Setting the bulk modulus of Si (diamond) by share of Si replaced by Sn

The aim is to find the share of Si replaced by Sn at which Si (diamond) has a bulk modulus of 52 GPa to within 1 GPa, using PBEsol in the unnamed code. Only 0, 37.5, 62.5, 75 and 100 % can be used as settings for the runs.

We started at 37.5 %, which gives 68 GPa. That is too high, and one run does not show which way to go, so we tried 75 % next, which gives 50 GPa. The target is enclosed by 37.5 % and 75 %. A run at 62.5 %, between them, yields 55 GPa. No setting meets the tolerance. The target of 52 GPa lies between the results for the neighbouring settings 62.5 % and 75 %, but neither is close enough. The closer is 75 %, at 50 GPa. A straight line between the two results reaches the target at about 70 %.